Problem: which of 14 crystals of space group P-3m1 has an elastic constant C33 of 65.78 GPa, within 10.00 GPa? The elastic constant C33 is calculated for one candidate at a time with MACE-MPA-0 in MACE.

From earlier calculations we already have the mean nearest-neighbour distance for every candidate:

| candidate | mean nearest-neighbour distance (Å) |
|---|---|
| Nb2SiN3 | 2.0812 |
| Cd3Se2S | 2.8214 |
| ZrHfRuN3 | 2.2070 |
| Li6I3N | 2.4951 |
| AlGa3Au4O8 | 2.0381 |
| HfZnCu2O4 | 1.8871 |
| ZrHfVN3 | 2.1928 |
| Co2RuSi6 | 2.3265 |
| ScAl3O6 | 1.9090 |
| Ba3ZrRu2O9 | 2.2043 |
| Hf2GeO6 | 2.1036 |
| BaSrCd4As4 | 2.8727 |
| Nb3P2C | 2.3813 |
| Ti3Al2Mo | 2.7010 |

Among crystals of space group P-3m1, earlier results show that the elastic constant C33 is mostly lower where the mean nearest-neighbour distance is larger. This rule guides the search.

1. For Hf2GeO6, the first candidate, the result is 281.49 GPa.
2. Too high, then. Next is Cd3Se2S, whose mean nearest-neighbour distance of 2.8214 Å is larger, and it yields 96.66 GPa.
3. To bring the result down, the search picks a crystal with a larger mean nearest-neighbour distance: BaSrCd4As4 (2.8727 Å). It gives 72.22 GPa.

Since this crystal meets the target, the search is complete after three runs.